# Biaxial strain in the (0001) plane as a control on the mean nearest-neighbour distance of TaMoSe2S2 (P-6m2)

I sought the biaxial strain in the (0001) plane at which the mean nearest-neighbour distance of TaMoSe2S2 (P-6m2) comes to 2.494 Å with a tolerance of 0.001 Å, running PBE+D3(BJ) calculations in VASP at several settings. The available data are limited to the settings -3, -2, -1 and 0 %.

I started the search at -3 %, where the value comes out as 2.482 Å. It is known that stretching a crystal usually moves its atoms apart. With the current value too low, this points me towards -2 %, where the result is 2.487 Å. From the last two runs, a linear estimate puts the target at roughly -0.6 %. At -1 %, the nearest available setting, the result is 2.493 Å. This meets the target of 2.494 Å within the tolerance, which concludes the search.

The following table gathers the runs described above in the order in which they were made.

| strain (%) | mean nearest-neighbour distance (Å) |
|---|---|
| -3 | 2.482 |
| -2 | 2.487 |
| -1 | 2.493 |